Here is the search for a shear modulus of 48.71 GPa, within 2.00 GPa, among 10 crystals of the NiAs type. Each candidate was calculated in turn with PBEsol in the unnamed code.

Here is the mean nearest-neighbour distance for each candidate, taken from earlier calculations:

| candidate | mean nearest-neighbour distance (Å) |
|---|---|
| ZrSi | 2.726 |
| InI | 3.415 |
| AuBi | 2.872 |
| MoC | 2.190 |
| PdPb | 2.782 |
| SrO | 2.550 |
| InSn | 3.059 |
| NiS | 2.340 |
| InN | 2.348 |
| MgTe | 2.954 |

Among crystals of the NiAs type, a larger mean nearest-neighbour distance has mostly gone with a lower shear modulus in earlier results. That steered which candidate I picked next. First up was InI, with a result of 5.17 GPa. With the result too low, InSn came next because of its smaller mean nearest-neighbour distance (3.059 Å). It gave 8.71 GPa. Too low, so I picked AuBi, whose mean nearest-neighbour distance of 2.872 Å is smaller. Its result was 21.00 GPa. A straight line through the last two results puts the target at a mean nearest-neighbour distance of about 2.450 Å. Of the candidates left, SrO comes nearest (2.550 Å), and it gave 48.27 GPa. Since this is within the tolerance, this crystal is the answer, found after four runs.